For Ge2Sb2Te3Se2 (Cm), at which strain along [100] under uniaxial stress does the volume per atom come to 30.61 Å³ within 0.02 Å³? This is settled by r2SCAN calculations in VASP. Only 0, +0.5, +1 and +1.5 % are on offer as run settings.

A first calculation at 0 % comes out at 30.47 Å³.

Current result too low. Physically, stretching a crystal usually gives it more volume. That points towards +1 %, which returns 30.73 Å³.

The last two runs, joined by a straight line, point to roughly +0.54 %. Running at +0.5 %, the nearest available, gives 30.60 Å³.

This meets the target of 30.61 Å³ to within the tolerance, and the search ends.